At which share of Cl replaced by Br does the mean nearest-neighbour distance of NaCl (rock salt) reach 2.966 Å, within 0.008 Å? Calculations with PET-OMAD-S in UPET answer this. Runs could be performed at 0, 25, 50, 75 and 100 % and at no other settings.

The first run, at 0 %, gives 2.805 Å. With the first run placed at the extreme end of the range and its result too low, the search could only move in one direction. 50 % was therefore tried next, giving 2.890 Å. On a straight line through the two latest results, the target falls at about 95 %, and the run at 100 %, the nearest available setting, gives 2.967 Å. Since this is within the tolerance of the target value, the search was complete after three runs.